Screening crystals of space group P-43m by entropy at 298 K

Using PBEsol in VASP 6.6.1, I calculate the entropy at 298 K of 13 crystals of space group P-43m one at a time until one gives 42.06 J/(K·mol of atoms) within 0.70 J/(K·mol of atoms).

From earlier calculations, I already have the volume per atom for every candidate:

| candidate | volume per atom (Å³) |
|---|---|
| Al3BN4 | 9.23 |
| ZrTi3Ni4Sn4 | 17.33 |
| In4Sb3P | 32.13 |
| Li4ZnCd3As4 | 19.39 |
| Zn4Se3O | 19.33 |
| Ga3InSb4 | 30.07 |
| Zn4SO3 | 13.44 |
| In4SbP3 | 27.57 |
| Al4As3N | 18.94 |
| Al4SbAs3 | 24.44 |
| Al4Sb3As | 27.63 |
| Zn4Te3S | 25.59 |
| Mg3CdTe4 | 33.59 |

For crystals of space group P-43m, a larger volume per atom has mostly gone with a higher entropy at 298 K in earlier results, and this guided my choice. Al4As3N comes first, and its entropy at 298 K is 24.55 J/(K·mol of atoms). To bring the value up, I pick In4Sb3P, with a larger volume per atom (32.13 Å³), and get 41.60 J/(K·mol of atoms). This crystal meets the target of 42.06 J/(K·mol of atoms), which ends the search.